**Matching a wanted transverse speed of sound across crystals of four elements**

This workflow searches 12 crystals of four elements for one whose transverse speed of sound equals 2.51 km/s to within 0.06 km/s, calculating candidates one after another with PET-OMat-S+D3(BJ) in UPET 0.3.1.

The mean atomic mass of every candidate is already known and is listed in the table below.

| candidate | structure | mean atomic mass (u) |
|---|---|---|
| Al2In3SbP4 | Cm | 64.4 |
| Zn3Cd3Te5S | P3m1 | 100.3 |
| AlGa4In2As7 | Imm2 | 75.7 |
| LiGeBS4 | I-4 | 31.2 |
| RbKLa2S4 | C2/m | 66.3 |
| MgZn3Hg2Se6 | P31m | 91.3 |
| Cd4Te2SeS | Pm | 102.0 |
| AlInBiP | R3m | 95.4 |
| In2AgAsTe2 | I-4m2 | 111.3 |
| CdHg3Te3Se | Cm | 147.0 |
| In7Sb3As3P | P1 | 101.8 |
| AlGa4InN6 | R3 | 42.1 |

Since, among crystals of four elements, the transverse speed of sound has mostly been lower where the mean atomic mass is higher, the workflow takes this into account when choosing the next candidate.

Beginning with AlInBiP, the workflow obtains a transverse speed of sound of 2.14 km/s.

The result falls short of the target, so the search moves to MgZn3Hg2Se6, whose mean atomic mass of 91.3 u is lower. It gives 1.78 km/s.

Against the rule of thumb, the result for MgZn3Hg2Se6 lies further from the target than before, so the mean atomic mass does not account for everything. The search proceeds. Since the result lies below the target, a crystal with a lower mean atomic mass is taken next: Al2In3SbP4, at 64.4 u, which gives 2.68 km/s.

A linear estimate based on the last two results points to a mean atomic mass of about 69.5 u, so RbKLa2S4, whose mean atomic mass of 66.3 u is nearest among those left, is calculated next. It gives 2.48 km/s.

Since the result lies within the tolerance around the target of 2.51 km/s, this crystal is the one sought, and the search is complete.